**A search through crystals with the zinc-blende structure for a given maximum zone-centre phonon frequency without LO shift**

There are 11 crystals with the zinc-blende structure to choose from. We look for one with a maximum zone-centre phonon frequency without LO shift of 206.78 cm⁻¹, within 20.00 cm⁻¹. The maximum zone-centre phonon frequency without LO shift is calculated with AM05 in SIESTA, one candidate at a time. We start from known values. The table shows the volume per atom of each candidate, taken from earlier calculations.

| candidate | volume per atom (Å³) |
|---|---|
| SiGe | 21.7 |
| InAs | 28.9 |
| MnSe | 25.2 |
| BP | 11.8 |
| GeSn | 29.3 |
| AlN | 10.5 |
| GaN | 11.5 |
| TaGe | 24.1 |
| MgSe | 27.0 |
| InN | 15.9 |
| BN | 5.9 |

Among crystals with the zinc-blende structure, a larger volume per atom mostly goes with a lower maximum zone-centre phonon frequency without LO shift. This is known from earlier results. It guides the choice of candidates.

1. We start with GaN. The result is 539.26 cm⁻¹.
2. We are above the target. Next is TaGe, with a larger volume per atom of 24.1 Å³. Its result is 241.01 cm⁻¹.
3. By a straight line through the last two results, we need a volume per atom of about 25.5 Å³. MnSe has 25.2 Å³, the nearest value left. Its result is 204.21 cm⁻¹.

This is the crystal we were looking for. The search stops here.